For ScInN2 (R-3m) I looked for the biaxial strain in the (0001) plane that gives a minimum optical phonon frequency of 127.0 cm⁻¹, accepting a deviation of up to 0.5 cm⁻¹. The calculations were done with PBEsol in the unnamed plane-wave code. Runs are available only at -1.6, -0.8, 0, +0.8 and +1.6 %.

Starting point: −1.6 %, with a result of 138.2 cm⁻¹. The first run was at the end of the setting range, and its value was too high. With only one direction left, I moved to 0 %, which gave 133.2 cm⁻¹.

A straight line through the last two runs reaches the target at about +1.98 %. The nearest available setting is +1.6 %, which gives 127.3 cm⁻¹. This is close enough to the target of 127.0 cm⁻¹, and the search ends after three runs.